## Setting the strain normal to the plane of GaNi5P (P4/mmm) through the biaxial strain in the (100) plane

I looked for the biaxial strain in the (100) plane at which the strain normal to the plane of GaNi5P (P4/mmm) reaches 1.7 %, within 0.2 %, by calculating it with HSE06 in the unnamed code. Only -1.6, -0.8, +0.8 and +1.6 % can be used as settings.

At -0.8 %, the first calculation yields 0.8 %. The value so far is too low. Since a crystal that is stretched in a plane usually gets thinner across it, I moved to -1.6 %, which gave 1.6 %. This is within the tolerance of the target, so I stopped the search here.